Search over thickness of a film with (11-20) faces for the surface energy of NbVN2 (P3m1)

Goal: find the thickness of a film with (11-20) faces at which NbVN2 (P3m1) has a surface energy of 1.657 J/m², within 0.001 J/m². We use PBEsol calculations in VASP. The data set covers 4.6, 6.1, 7.7 and 9.2 Å and no other settings.

At 4.6 Å, the first run gives 1.546 J/m². The first run used a setting at one end of the range. Its result was too low. Only settings on one side are left. The next run uses 7.7 Å and gives 1.657 J/m². This matches the target of 1.657 J/m² within the tolerance. The search stops after two runs.